Target effective hole mass of CaBr2 (rutile): determination of the strain along [110] under uniaxial stress

At which strain along [110] under uniaxial stress does the effective hole mass of CaBr2 (rutile) reach 1.795 mₑ, within 0.005 mₑ? Calculations with PBE in GPAW 26.7.0 answer this. Calculations are available only at -2, -1, 0, +1 and +2 %.

A first run at 0 % yields 1.766 mₑ.

Too low, with no direction known from one run. A second run at +1 % gives 1.794 mₑ.

The result is within the tolerance, so the search stops here, after two runs.